This brief records a search for the pressure that brings the density of NbAu2 (P6/mmm) to 15.95 g/cm³, to within 0.04 g/cm³, using r2SCAN as implemented in the unnamed plane-wave code. The admissible settings are limited to 0, 4, 8 and 12 GPa.

Starting at 0 GPa, the value obtained is 15.66 g/cm³. At this stage the result is too low. It is known that pressure raises the density. The search therefore moves to 4 GPa, where the value is 15.96 g/cm³. With this result inside the tolerance, the search stops. By interpolation, a value of precisely 15.95 g/cm³ corresponds to roughly 3.87 GPa.